Sought is the strain along [0001] under uniaxial stress at which ScTlSe2 (R-3m) has a density of 6.39 g/cm³, within 0.01 g/cm³. Calculations with PET-OMat-S in UPET 0.3.1 are used. Only -3.6, -2.4, -1.2 and 0 % are supported as settings for new runs.

A first run is made at 0 %, giving 6.36 g/cm³.

It is known that stretching a crystal usually lowers its density. With the current value too low, -1.2 % was therefore chosen next, and 6.39 g/cm³ was obtained.

Since the target is reached within the tolerance, the search is complete.